Question: at which biaxial strain in the (001) plane does TaNb6 (I4/mmm) reach a volume per atom of 17.629 Å³, to within 0.020 Å³? The answer comes from PBEsol calculations run in the unnamed code. We only have calculations at 0, +0.8, +1.6 and +2.4 %, so those are the settings to choose from.

The search begins at 0 %, with a result of 17.533 Å³. The value so far is too low. Since stretching a crystal usually gives it more volume, the next setting to try is +1.6 %, which gives 17.752 Å³. Drawing a straight line through the last two results puts the target near +0.70 %. The nearest setting we can use is +0.8 %, with a result of 17.639 Å³. That is within the tolerance, so the search stops here.